Problem: which of 12 crystals that contain zirconium has a band gap of 3.4 eV, within 0.1 eV? We calculate the band gap one candidate at a time, with PBE+U in VASP 6.6.1. Before these calculations, all structures had been relaxed with PBE. For all candidates, the mean atomic mass is known in advance. The values are as follows.

| candidate | structure | mean atomic mass (u) |
|---|---|---|
| SrZrTiSnO6 | F-43m | 44.14 |
| ZrHfNb2O8 | Pm | 48.63 |
| ZrHfTiO6 | Imm2 | 45.95 |
| ZrHf2GeO8 | Pmm2 | 54.07 |
| ZrTiO2 | P-6 | 42.77 |
| Sr2ZrNbO6 | P4/mmm | 45.54 |
| ZrHf2VO8 | Pmm2 | 52.26 |
| Ba2ZrSi2O8 | P4bm | 42.31 |
| ZrHf2NbO8 | Pmm2 | 55.76 |
| ZrTiO4 | P2_1/m | 33.85 |
| ZrHfTa2O8 | Pmmm | 63.30 |
| ZrHf2SiO8 | Pmm2 | 50.36 |

For crystals that contain zirconium, earlier results link the mean atomic mass to the band gap. A higher mean atomic mass mostly comes with a smaller band gap. The search follows this trend.

The first candidate is ZrHfTa2O8. Its band gap comes out as 0.0 eV. That value is too low. A lower mean atomic mass should help, so we try Sr2ZrNbO6 (45.54 u). The result is 0.0 eV. This is too low. So we choose a crystal with a lower mean atomic mass: ZrTiO4, with 33.85 u. It gives 3.4 eV. That is close enough to 3.4 eV. This crystal is our answer.